For Au (fcc), the mean nearest-neighbour distance is to reach 2.565 Å, within 0.020 Å. The share of Au replaced by Co needed for this is found with PBEsol calculations in VASP 6.6.1. The available runs are limited to 0, 25, 50, 75 and 100 %.

A first run is made at 25 %. The result is 2.803 Å. This is too high. One run does not show which way to go. So a second run is made at 0 %. It gives 2.887 Å. A linear estimate from the last two runs puts the target near 96 %. The closest available setting is 100 %, which gives 2.449 Å. By a linear estimate from the last two runs, the target lies at about 74 %. The next run is at 75 %, the closest setting. It gives 2.575 Å. This meets the target of 2.565 Å within the tolerance. The search is complete.

Every run described so far appears in the table below, in the order in which it was done.

| share replaced (%) | mean nearest-neighbour distance (Å) |
|---|---|
| 25 | 2.803 |
| 0 | 2.887 |
| 100 | 2.449 |
| 75 | 2.575 |